We want to find the pressure at which Ta2NbVN4 (P3m1) has a mean nearest-neighbour distance of 1.923 Å, allowing a tolerance of 0.001 Å. The calculations use r2SCAN in the unnamed plane-wave code. We were able to run the calculations at 0, 1.5, 3, 4.5 and 6 GPa, and at no other settings.

We begin at 0 GPa, which yields 1.936 Å. With the value too high, the choice of the next setting follows from the fact that pressure usually brings the atoms closer together. Accordingly, 3 GPa is tried next, and it yields 1.929 Å. Drawing a straight line through the two most recent points gives roughly 5.6 GPa for the target. The closest setting we can use is 6 GPa, and it yields 1.923 Å. The result is close enough to the target of 1.923 Å, and the search stops after three runs.